Finding the biaxial strain in the (001) plane that gives YSc5N6 (Pmmm) a chosen in-plane stress

This section describes how I searched for the biaxial strain in the (001) plane at which the in-plane stress of YSc5N6 (Pmmm) equals 6.75 GPa within 0.70 GPa, with calculations at the PBEsol level in VASP. Only -1.6, -0.8, +0.8 and +1.6 % can be used as settings.

A first run at −0.8 % results in −3.79 GPa. I found the value to be too low. As more stretching needs more tensile stress, the next setting to try was +0.8 %, and it gave 3.55 GPa. A straight line through the last two runs reaches the target at about +1.50 %. The nearest available setting is +1.6 %, which gives 6.92 GPa. The value is within the tolerance, so the search was complete after three runs.